Finding the pressure at which TiO2 (I4_1/amd) reaches a given lattice parameter c

We seek the pressure at which TiO2 (I4_1/amd) has a lattice parameter c of 9.246 Å. A deviation of 0.020 Å is accepted. The lattice parameter c is calculated with PET-OMAD-S, using UPET. The choice of setting is limited. A run can be made at 0, 4, 8 and 12 GPa only.

We begin at 0 GPa. The result is 9.558 Å. The current value is too high. We recall that pressure usually shortens the lattice parameters. This points to 4 GPa as the next setting, and the calculation gives 9.416 Å. The last two runs define a straight line. It meets the target at roughly 8.8 GPa. The closest setting available is 8 GPa, with a result of 9.251 Å. The result is close enough to 9.246 Å. The search is complete after three runs.